Suppose we want the minimum direct gap of TaAlO4 (I4_1md) to be 2.75 eV, give or take 0.01 eV. What biaxial strain in the (001) plane is needed? Calculations with PBE, using CP2K, will tell us. You cannot pick any setting you like, though. A run can be carried out at -1.5, 0, +1.5 and +3 % only.

The first run, at 0 %, gives 2.58 eV. The value is too low, but with only one run we do not yet know which direction to take. A second run at +1.5 % gives 2.66 eV. Fitting a straight line to the last two runs puts the target at about +3.2 %. Running at the nearest available setting, +3 %, we obtain 2.75 eV. That is close enough to the target of 2.75 eV, and we can stop.